Aim of this series: the biaxial strain in the (001) plane giving Si3Ge2C3 (Cmm2) a density of 4.211 g/cm³ within 0.008 g/cm³, found from runs with PET-MAD-S 1.6 in UPET. Settings available for the runs: -1.5, -0.75, 0, +0.75 and +1.5 %. Nothing in between could be run.

A first calculation at 0 % gave 4.136 g/cm³. Result too low. Because stretching a crystal usually lowers its density, the search moved to -1.5 %, which returned 4.216 g/cm³. That met the target within the tolerance. The search was closed after two runs. Interpolated between runs: exactly 4.211 g/cm³ at about -1.406 %.